Which of these 11 crystals of space group I-42d has a formation energy of -0.61 eV/atom, to within 0.04 eV/atom? We find out by calculating candidates one after another with mBEEF in VASP 6.6.1. For each candidate, the mean nearest-neighbour distance from earlier calculations is listed below.

```
candidate  mean nearest-neighbour distance (Å)
GaAlP2                                    2.37
ZnGeP2                                    2.34
LiGaSe2                                   2.45
CdZnS2                                    2.41
Ga2GeS                                    2.42
SiSnAs2                                   2.49
ZnBeS2                                    2.18
SiPbAs2                                   2.51
MgSiAs2                                   2.42
LiGaS2                                    2.31
CdSiAs2                                   2.43
```

The choice is guided by earlier results for crystals of space group I-42d, where a larger mean nearest-neighbour distance usually came with a higher formation energy.

For the first candidate, SiPbAs2, the formation energy is 0.03 eV/atom. The result is above target, so a smaller mean nearest-neighbour distance is called for. GaAlP2 has 2.37 Å and comes out at -0.62 eV/atom. That matches the target of -0.61 eV/atom, and the search ends with this crystal.